In this exercise we ask at which biaxial strain in the (0001) plane the band gap of MgCl2 (CdI2 type) reaches 5.322 eV, within 0.010 eV. We answer the question with PBEsol calculations in Elk 10.4.9. The crystal structures used here had been relaxed beforehand with r2SCAN+D3(BJ). For this task, the runs have been set up at 0, +0.5, +1 and +1.5 % and at no other settings.

The first calculation, at +1.5 %, yields 5.179 eV.

Run one took an extreme setting and fell short. Settings on one side are all that is left. Trying +0.5 % gives 5.322 eV.

This result is within the tolerance, which completes the search.